HfSeS (P3m1): finding the biaxial strain in the (0001) plane that gives the wanted density

Which biaxial strain in the (0001) plane brings the density of HfSeS (P3m1) to 6.64 g/cm³, give or take 0.02 g/cm³? The calculations below, done with r2SCAN+D3(BJ) in GPAW, settle it. Runs were only possible at -1.5, 0, +1.5 and +3 %, so the answer is limited to those points.

The first run, at +3 %, gives 6.49 g/cm³.
So far the result is too low, and stretching a crystal usually lowers its density. That points to 0 %, and running it gave 6.79 g/cm³.
Drawing a straight line through the last two points puts the target near +1.5 %. At +1.5 %, the closest setting available, the result is 6.63 g/cm³.
That is within tolerance of the target, so the search stops here.